The task is to find the pressure that brings the density of Si (diamond) to 2.31 g/cm³, within 0.01 g/cm³, using PBE in SIESTA 5.4.2. Before guessing, remember that the setting can only be 0, 2, 4, 6 and 8 GPa, because those are the runs we are able to do.

Starting with 0 GPa, the result is 2.25 g/cm³.

Here is the reasoning. The value is too low, and pressure raises the density. Following that, we pick 2 GPa and get 2.31 g/cm³. That is within the tolerance, so we stop.